**Search over biaxial strain in the (11-20) plane for a target strain normal to the plane in MgZnO2 (R-3m)**

This search looks for the biaxial strain in the (11-20) plane that brings the strain normal to the plane of MgZnO2 (R-3m) to -0.50 % within 0.10 %. All runs use rigid-ion Morse in LAMMPS 22 Jul 2025. Runs are possible at -1.5, -0.75, +0.75 and +1.5 % only, so the answer has to be one of these settings.

The search begins at -0.75 %, with a result of 0.50 %.

It is known that a crystal that is stretched in a plane usually gets thinner across it. With the current value too high, this points to +0.75 %, and the result there is -0.47 %. That result lies close enough to -0.50 %, so no further run is needed.